The biaxial strain in the (100) plane is to be found at which CsPbBrCl2 (P4/mmm) has a strain normal to the plane of -0.3 %, within 0.1 %. Calculations are done with PBE in GPAW. Runs are restricted to the settings -2.4, -1.2, +1.2 and +2.4 %.

The search begins at -1.2 %, which gives 0.4 %. The value so far is too high. Since a crystal that is stretched in a plane usually gets thinner across it, +2.4 % was run next. It gave -0.7 %. A straight line through the two latest results meets the target at about +1.1 %. The setting +1.2 % is taken as nearest and gives -0.4 %. The target of -0.3 % is met within the tolerance. The search is complete after three runs.

The table below lists the runs described above, in the sequence in which they were performed.

```
strain (%)  normal strain (%)
-1.2                      0.4
2.4                      -0.7
1.2                      -0.4
```